The task in this entry is to find, among 9 crystals of space group C2/m, one whose Debye temperature is 235 K within 20 K. Each candidate is calculated separately with LDA in VASP. The mean nearest-neighbour distance of each candidate is known from earlier calculations and is listed below.

| candidate | mean nearest-neighbour distance (Å) |
|---|---|
| ScInCu2O4 | 1.881 |
| MgP2O6 | 1.581 |
| MgSiO3 | 1.694 |
| CsK2Cl3 | 3.192 |
| Cs5KCl6 | 3.348 |
| Sb4Te5Se | 2.991 |
| Li2TaNbN4 | 2.116 |
| ScInN2 | 2.229 |
| Pb2SeS | 2.956 |

Among crystals of space group C2/m, a larger mean nearest-neighbour distance has mostly gone with a lower Debye temperature in earlier results. I let this guide which candidate to try. I start with ScInCu2O4 and obtain 381 K. The value exceeds the target. Next comes Li2TaNbN4, with a larger mean nearest-neighbour distance of 2.116 Å, and it gives 592 K. This goes against the rule: Li2TaNbN4 lies further from the target than before. So mean nearest-neighbour distance alone does not settle the matter, and I continue. To bring the value down I take CsK2Cl3, whose mean nearest-neighbour distance of 3.192 Å is larger. It yields 230 K. With this result the crystal matches the target, and I stop.